The aim is to find the share of Ta replaced by Ti at which the density of TaC (rock salt) reaches 14.8 g/cm³, within 0.5 g/cm³. Calculations with PBEsol in VASP 6.6.1 are used to answer this. The choice is limited to 0, 25, 50, 75 and 100 %, because runs were possible only at these settings.

A first run at 50 % results in 10.0 g/cm³.

Because the value is too low and one run gives no direction, a second calculation is done at 0 %. The result is 14.6 g/cm³.

The result lies close enough to 14.8 g/cm³ to count as a match, and the search stopped here.